For Ta3SbO10 (Pm), the band gap is to be brought to 2.52 eV, within 0.01 eV, by varying the strain along [010] under uniaxial stress. Calculations with HSE06@PBE in GPAW supply the values. The crystal structures were relaxed beforehand with PBE. No setting other than 0, +0.75, +1.5 and +2.25 % is available for a run.

The first run, at 0 %, gives 2.63 eV. A value too high at the extreme setting leaves settings on one side only. Of these, +1.5 % comes next. Its result is 2.43 eV. By a linear estimate from the two most recent runs, the target lies at about +0.83 %. At +0.75 %, the nearest available setting, the result is 2.52 eV. The search ends here, after three runs. The result is within the tolerance.